For ZrTe (WC type), the share of Te replaced by S yielding a mean nearest-neighbour distance of 2.7050 Å to within 0.0100 Å is sought. PET-MAD-S 1.6 calculations with UPET 0.3.1 are used for this purpose. No settings other than 0, 33.3, 66.7 and 100 % were available for the calculations.

The search is started at 0 %, where 2.9317 Å is obtained. The value from the first run at an extreme setting was found to be too high, which left settings on one side only. 33.3 % was taken next and gave 2.8134 Å. A straight line through the last two runs reaches the target at about 64 %. The nearest available setting, 66.7 %, gives 2.7048 Å. With this value, the target of 2.7050 Å is reached within the tolerance after three runs, and the search was stopped.